# Search over strain along [0001] under uniaxial stress for a target transverse strain of GaIn4As4P (R3m)

The question addressed is at which strain along [0001] under uniaxial stress the transverse strain of GaIn4As4P (R3m) reaches -0.38 %, within 0.05 %. This is answered by PET-OMat-S calculations in UPET. Runs are possible at -2.4, -1.2, +1.2 and +2.4 % and at no other settings.

A first run was made at -1.2 %, giving 0.27 %. Because a crystal that is stretched in one direction usually shrinks across it, a value that is too high indicates on which side the next setting should lie. The run is therefore made with +1.2 %. It gives -0.27 %. Since the last step moved in the right direction but fell short, a run further on, at +2.4 %, was made and gave -0.51 %. Neither +1.2 % nor +2.4 % gives a result within the tolerance, although the target of -0.38 % lies between their results and no setting exists between them. The setting +1.2 % comes closest, with -0.27 %. A linear estimate puts the target at about +1.8 %.